This memo tracks a search over 10 crystals that contain sulfur. Target band gap: 1.3 eV, within 0.1 eV. Runs use PBE+D3 in GPAW, one crystal at a time. Before these calculations, the structures were relaxed with LDA. Candidates and their known mean atomic mass:

| candidate | structure | mean atomic mass (u) |
|---|---|---|
| In2Au2Se3S | C2 | 111.57 |
| InCuSeS | I2_12_12_1 | 72.35 |
| Mg2Cd2SeS3 | Pmm2 | 56.07 |
| Zn2Cd2SeS3 | Pmm2 | 66.34 |
| Zn5CdSe3S3 | Cm | 64.37 |
| Li2In2Se3S | C2 | 64.06 |
| Zn3SeS2 | Cc | 56.54 |
| Zn5CdTeSe3S2 | Cm | 72.33 |
| Mg3SeS2 | P-3m1 | 36.00 |
| Be2Cd2SeS3 | Pmm2 | 52.25 |

For crystals that contain sulfur, earlier results show a trend: those with a higher mean atomic mass mostly have a smaller band gap. The search uses this.

Zn5CdTeSe3S2 is calculated first and gives 0.8 eV. The result is below target. We move to a lower mean atomic mass and pick Zn3SeS2 (56.54 u). Result: 2.1 eV. A linear estimate puts the target at about 66.26 u in mean atomic mass. The nearest candidate left is Zn2Cd2SeS3, with 66.34 u. Result: 1.3 eV. That matches the target of 1.3 eV. This is the crystal sought.